### Finding the shear strain between [110] and [001] that gives AlP (zinc blende) a chosen minimum direct gap

Using r2SCAN in VASP, I searched for the shear strain between [110] and [001] at which AlP (zinc blende) has a minimum direct gap of 3.88 eV, with a tolerance of 0.01 eV. It should be said that runs could only be carried out at 0, +1.2, +2.4 and +3.6 %, and no intermediate settings were considered.

A first run was made at +2.4 %, and the result is 3.79 eV. The value is below the target, but with only one result the direction is unclear, so I tried +3.6 % next, which gives 3.68 eV. A linear estimate based on the last two runs gives about +1.4 %. The nearest available setting is +1.2 %, and there the result is 3.88 eV. This is within the tolerance, so the search ended here.